## Locating a crystal with a chosen electron affinity among films that contain nickel

We searched 9 films that contain nickel for an electron affinity of 5.27 eV (within 0.08 eV). The electron affinity of each candidate was computed in turn with PBE in the unnamed plane-wave code. Earlier calculations give the mean nearest-neighbour distance for every candidate, as summarised in the following table.

```
candidate         crystal structure                     film  mean nearest-neighbour distance (Å)
La2NiSnO6(010)               P2_1/c                   11.6 Å                                2.118
TiNiO3(0001)                    R-3                    9.2 Å                                1.871
Sr2NiWO6(100)                  I4/m                   11.2 Å                                2.004
Y2Ni2BiSb(11-20)                R3m                    4.5 Å                                2.564
Sr2NiMoO6(100)                 I4/m                    5.6 Å                                1.956
Zn4NiO5(10-10)                    –  14 Å, Ni at the surface                                1.948
HfTiNi2Sn2(110)              Pmn2_1                    3.8 Å                                2.424
Ni2O3(0001)                    R-3c                    6.6 Å                                1.857
Rb2NiTe2(010)                  Immm                    8.2 Å                                2.909
```

In earlier results for films that contain nickel, candidates with a larger mean nearest-neighbour distance mostly had a smaller electron affinity, so we let the mean nearest-neighbour distance steer the search.

First in line is La2NiSnO6(010). Its electron affinity is 4.02 eV. The result falls short of the target, which points to a smaller mean nearest-neighbour distance. We therefore take Ni2O3(0001) (1.857 Å) and obtain 5.26 eV. That result lies within the tolerance, which makes this crystal the one sought. The search took two runs in total.